Using SIESTA 5.4.2 with LDA, we go through 12 films that contain rhodium, one at a time, to find a maximum atomic spin moment of 3.0 μB within 0.1 μB. Before these calculations, all structures had been relaxed with PBEsol.

From earlier calculations we already know the density of states near the Fermi level of each candidate:

```
candidate       crystal structure                     film  DOS within 0.2 eV of the Fermi level (states/eV per atom)
VNi3Rh5(100)                    –   8 Å, Ni at the surface                                                       1.58
Co3Rh2(0001)                    –  10 Å, Rh at the surface                                                       1.51
Zr2Fe3Rh5(110)                  –  10 Å, Zr at the surface                                                       1.06
CoNiRh2(001)                    –   8 Å, Ni at the surface                                                       1.64
CoPtRh2(001)                    –   8 Å, Pt at the surface                                                       1.44
FeRh(110)                       –  10 Å, Fe at the surface                                                       0.97
NiPtRh(0001)                    –  13 Å, Rh at the surface                                                       1.58
CoRh(001)                    C2/m                   15.8 Å                                                       1.55
AlCo2Rh(110)                 Pmmm                    6.3 Å                                                       1.34
CoRh2Ru(001)                    –   8 Å, Ru at the surface                                                       1.56
In2Fe3Rh5(110)                  –  10 Å, In at the surface                                                       0.76
Al2Fe3Rh5(110)                  –  10 Å, Al at the surface                                                       0.83
```

Earlier results give us a hint for films that contain rhodium. Those whose density of states near the Fermi level is higher mostly have a maximum atomic spin moment that is smaller, so we pick candidates with that in mind. First up is CoPtRh2(001). Its maximum atomic spin moment is 1.7 μB. We need to go up, so we try a lower density of states near the Fermi level: Zr2Fe3Rh5(110) at 1.06 states/eV per atom, which gives 3.1 μB. This crystal is the one we were looking for, and the search stops here.